The task is to find the biaxial strain in the (001) plane at which ZrAl3 (I4/mmm) has a volume per atom of 17.625 Å³, within 0.060 Å³. The runs use r2SCAN in VASP. Results can be obtained for 0, +1.5, +3 and +4.5 %, and for no other settings.

A first calculation at 0 % yields 17.201 Å³. The value so far is too low. Since stretching a crystal usually gives it more volume, the next setting is +3 %, which gives 18.004 Å³.

Next comes +1.5 %, the available setting nearest to +1.6 %, where a straight line through the last two runs reaches the target. It gives 17.604 Å³. That result is close enough to the target of 17.625 Å³, and the search stops after three runs.